This search goes through 16 cadmium vacancies to find one with a defect formation energy of 0.78 eV within 0.10 eV. Candidates are calculated one by one using SevenNet-l3i5 in SevenNet.

From earlier calculations we already know the maximum shift of a host atom of every candidate. The values are collected here:

```
candidate   crystal structure                                                                                       defect  max. shift of a host atom (Å)
Zn2BeCdS4                P3m1                                                                 Cd vacancy, cell of 31 atoms                          0.314
ZrHfCd2O6                  R3                                                   Cd vacancy (site 1 of 2), cell of 29 atoms                          0.259
CdO               zinc blende                                                                 Cd vacancy, cell of 31 atoms                          0.308
Zn2Cd4PdPt               Pmm2                                                   Cd vacancy (site 1 of 4), cell of 31 atoms                          0.327
MgCd2O3                 P-3m1                                                                 Cd vacancy, cell of 23 atoms                          0.119
ZnCdTe2                   R3m                                                                 Cd vacancy, cell of 27 atoms                          0.374
MgZnCd4Se6                 Cm                                                   Cd vacancy (site 4 of 4), cell of 35 atoms                          0.327
MgCdS2                   P3m1                                                                 Cd vacancy, cell of 35 atoms                          0.282
ZnCdSeS                  P3m1                                          Cd vacancy (next to 3 S and 1 Se), cell of 31 atoms                          0.202
SrCd2As2                P-3m1                       Cd vacancy, +1.2% biaxial strain in the (0001) plane, cell of 29 atoms                          0.175
Na2SrCdSb2             Pmc2_1                                                                 Cd vacancy, cell of 23 atoms                          0.346
Cd3TeS2                  P3m1  Cd vacancy (next to 1 S and 3 Te), −3% biaxial strain in the (0001) plane, cell of 23 atoms                          0.388
Cd3TeSeS                 P3m1                                          Cd vacancy (next to 3 S and 1 Te), cell of 35 atoms                          0.320
Cd2SeS                   P3m1                                                   Cd vacancy (next to 4 S), cell of 31 atoms                          0.129
BeCd3Se2S2               P3m1                                                  Cd vacancy (next to 4 Se), cell of 31 atoms                          0.337
BaAlCdSi2                P3m1                                                                 Cd vacancy, cell of 29 atoms                          1.173
```

Among cadmium vacancies, a larger maximum shift of a host atom mostly goes with a lower defect formation energy, according to earlier results. That helps us decide which candidate to try. For the Cd vacancy in MgZnCd4Se6, the first crystal we try, the result is 2.66 eV. That is too high, so we move to a crystal with a larger maximum shift of a host atom: the Cd vacancy in Cd3TeS2, at 0.388 Å. It gives 0.80 eV. With this result, the crystal we were after has been found.